## Which of the crystals with the Heusler structure that contain platinum reaches a chosen density of states near the Fermi level

Which of 10 crystals with the Heusler structure that contain platinum has a density of states near the Fermi level of 0.235 states/eV per atom, within 0.020 states/eV per atom? We calculate the density of states near the Fermi level with r2SCAN in GPAW, one candidate at a time. Previous calculations provide the volume per atom of all candidates, and the following table summarizes them.

```
candidate  volume per atom (Å³)
HfPt2Sn                  18.051
LiSc2Pt                  17.918
Al2CoPt                  13.198
LiMg2Pt                  16.344
LiLu2Pt                  20.117
LiY2Pt                   21.816
LiGa2Pt                  14.269
MnGaPt2                  14.880
LiAl2Pt                  13.911
AlCu2Pt                  13.188
```

Within crystals with the Heusler structure that contain platinum, a crystal with a larger volume per atom mostly also has a higher density of states near the Fermi level, according to earlier results. The choice of the next candidate rests on this.

We begin with Al2CoPt, which gives 0.197 states/eV per atom.

Too low a value calls for a larger volume per atom. With 13.911 Å³, LiAl2Pt fits, and its calculation yields 0.228 states/eV per atom.

The crystal therefore satisfies the condition, and the search stops here.